For AlGaO3 (R-3), find the thickness of a film with (0001) faces that gives a band gap of 3.73 eV, within 0.02 eV. Method PBEsol, program Quantum ESPRESSO 7.5. Only 4.4, 8.8, 13.3 and 17.7 Å are available as settings.

Start at 4.4 Å, giving 2.90 eV.

With the first run at an end of the range and its value too low, only one direction is left. Running 8.8 Å gives 3.74 eV. This lies within tolerance. No further runs are needed.